The target is a maximum zone-centre phonon frequency without LO shift of 340 cm⁻¹ for Ga2SeS (P6_3mc), within 1 cm⁻¹. The setting to vary is the biaxial strain in the (0001) plane. Each run uses PBE+D3(BJ) in VASP 6.6.1. Only the following settings can be computed: -0.75, 0, +0.75 and +1.5 %.

A run at +0.75 % comes first. It returns 330 cm⁻¹. The result falls short of the target. We need a second point to see the trend. At -0.75 %, the value is 340 cm⁻¹. This is within the tolerance. The search ends.